### Candidate search for a specified band gap among crystals of space group C222

Among 16 crystals of space group C222, a crystal with a band gap of 4.5 eV, within 0.2 eV, was sought. Candidates were calculated one after another using PBEsol in VASP. Before these calculations, the structures had been relaxed with PBE. The table below gives the known mean atomic mass of each candidate.

\begin{tabular}{lr}
\hline
candidate & mean atomic mass (u) \\
\hline
Cr2MoGe6 & 71 \\
CuAuSn8 & 121 \\
Zr2GeO6 & 39 \\
Sn2CO6 & 38 \\
W2MoSi6 & 70 \\
Ti2GeO6 & 29 \\
Si2GeO6 & 25 \\
AuPdSn8 & 125 \\
CoAuSn8 & 121 \\
Ge2CO6 & 28 \\
ZrTi3O8 & 30 \\
Zr3TiO8 & 37 \\
ZnFeSn8 & 107 \\
Zr3HfO8 & 48 \\
ZnPtSn8 & 121 \\
Cr2MoSi6 & 41 \\
\hline
\end{tabular}

In earlier results for crystals of space group C222, a smaller band gap was mostly found where the mean atomic mass was higher. This trend guided the search.

CoAuSn8 was calculated first and gave 0.0 eV. To bring the value up toward the target, Si2GeO6 was taken next for its lower mean atomic mass of 25 u. The result was 4.4 eV. This crystal was accepted as the one sought, which ended the search.